This report follows a search among 8 films with (10-10) faces. The target is an ionisation energy of 5.27 eV within 0.04 eV, and we calculate each candidate with WC in GPAW. All structures have already been relaxed with PBEsol, and we use them as they are. The candidates and their band gaps, known from earlier calculations, appear in the table.

| candidate | crystal structure | film | band gap (eV) |
|---|---|---|---|
| CdTe(10-10) | wurtzite | 15.8 Å | 1.15 |
| InAs(10-10) | wurtzite | 14.9 Å | 0.39 |
| ScAuO2(10-10) | P6_3/mmc | 5.6 Å | 2.46 |
| BP(10-10) | wurtzite | 13.8 Å | 0.49 |
| ZnSe(10-10) | wurtzite | 6.9 Å | 1.89 |
| SiO2(10-10) | P3_221 | 11.4 Å | 2.63 |
| InSb(10-10) | wurtzite | 4.0 Å | 1.21 |
| AlAs(10-10) | wurtzite | 10.4 Å | 1.49 |

Earlier results for films with (10-10) faces show that those with a larger band gap mostly have a higher ionisation energy, and this guides the choice.

Our first calculation, for SiO2(10-10), yields an ionisation energy of 7.41 eV. We are above the target and move to a smaller band gap: BP(10-10), at 0.49 eV, yields 4.76 eV. A linear estimate from the last two results suggests a band gap of roughly 0.90 eV. The closest remaining candidate is CdTe(10-10), with 1.15 eV, whose calculation yielded 5.28 eV. The result identifies this crystal as the one sought, which completes the search.